Question: at which thickness of a hydrogen-capped film with (11-20) faces does GeSiC2 (R3m) reach an ionisation energy of 5.39 eV, to within 0.01 eV? The answer comes from HSE06@PBE calculations run in GPAW 26.7.0. All geometries were relaxed with PBEsol first, and the values here were calculated on those. The available runs cover 4.7, 6.3, 7.9 and 9.5 Å, and nothing in between or beyond.

The first run, at 6.3 Å, gives 5.47 eV. Too high so far. To see which way the value moves, we add a run at 7.9 Å, which gives 5.39 eV. That result is within the tolerance, which ends the search.